Using HSE06@PBE in GPAW, runs on NaI (rock salt) are made at several values of biaxial strain in the (001) plane until the minimum direct gap comes to 4.585 eV, within 0.009 eV. All calculations start from geometries relaxed with PBEsol. Only the settings -1.2, 0, +1.2 and +2.4 % were available for the calculations.

Starting at 0 %, the calculation yielded 4.653 eV. As the value is too high and the direction is not yet known, a second point was calculated at +2.4 %. The result was 4.524 eV.

According to a linear estimate based on the last two runs, the target lies at about +1.3 %. The nearest possible setting is +1.2 %, and it gave 4.587 eV. The result agrees with the target of 4.585 eV within the tolerance, so no further runs are needed. The search took three runs.

The table below records each of these runs in the sequence in which it was performed.

| strain (%) | minimum direct gap (eV) |
|---|---|
| 0 | 4.653 |
| 2.4 | 4.524 |
| 1.2 | 4.587 |